For Zr2ZnAl2Ni (C2/m) I wanted the biaxial strain in the (001) plane at which the density of states near the Fermi level reaches 0.664 states/eV per atom, within 0.007 states/eV per atom. I searched for it with optB88-vdW calculations in VASP 6.6.1. I took the crystal structures as relaxed with PBEsol and did not relax them again. The available settings are -3, -2, -1 and 0 %. No runs are possible between or beyond these values.

I began with a run at 0 % and got 0.747 states/eV per atom. My first run used a setting at one end of the available range, and its value was already too high. That left only the settings on one side, so I ran -2 % next, which gave 0.680 states/eV per atom. The last step went the right way but not far enough, so I went on to -3 %. It gave 0.643 states/eV per atom. No setting met the tolerance. The target of 0.664 states/eV per atom lies between the results for -3 % and -2 %, which are neighbouring settings, but neither result is close enough. The closer of the two is -2 %, at 0.680 states/eV per atom. A straight line between the two results reaches the target at about -2.4 %.

The runs described above appear in the table below, earliest first.

| strain (%) | DOS within 0.2 eV of the Fermi level (states/eV per atom) |
|---|---|
| 0 | 0.747 |
| -2 | 0.680 |
| -3 | 0.643 |